Among 11 crystals with the wurtzite structure, one with an effective hole mass of 0.916 mₑ within 0.010 mₑ is sought. Each candidate is calculated separately using LDA in CP2K 2026.2. Earlier calculations provide the minimum direct gap for all candidates, as listed below.

```
candidate  minimum direct gap (eV)
CdS                          0.928
GaP                          1.262
InP                          0.567
AlAs                         1.808
ZnO                          0.731
GaN                          1.974
MgO                          3.228
CdSe                         0.425
AlSb                         1.055
SiSn                         0.314
SiGe                         0.593
```

Among crystals with the wurtzite structure, a larger minimum direct gap has mostly gone together with a larger effective hole mass in earlier results, and the choice was made accordingly.

The first calculation is for ZnO and gives 0.413 mₑ.

The value is under the target. Next is MgO, whose minimum direct gap is larger, at 3.228 eV. The result is 0.920 mₑ.

This is the crystal being searched for, and the search ends after two runs.